At what thickness of a hydrogen-capped film with (100) faces is the minimum direct gap of Si3Sn (Pmn2_1) equal to 1.20 eV, within 0.05 eV? r2SCAN calculations in VASP give the answer. Runs are possible only at the following settings: 4, 6, 8.1 and 10.1 Å.

First run: 6 Å, result 1.64 eV. The value is above the target. With one run the direction is unknown, so a second run follows at 10.1 Å. It gives 1.21 eV. Close enough to the target. Search finished after two runs.